For Mg3Cd3Sb4 (P-42m), which pressure gives a lattice parameter a of 6.567 Å? Within 0.010 Å is close enough. Calculations with PBEsol in VASP will tell. We can only run the calculations at 0, 1.5, 3 and 6 GPa.

Run one, at 0 GPa, returns 6.700 Å.
The result so far is too high. Physics gives a guide here: pressure usually shortens the lattice parameters. Following it, we choose 3 GPa and obtain 6.571 Å.
The result falls within the tolerance. No further runs are needed.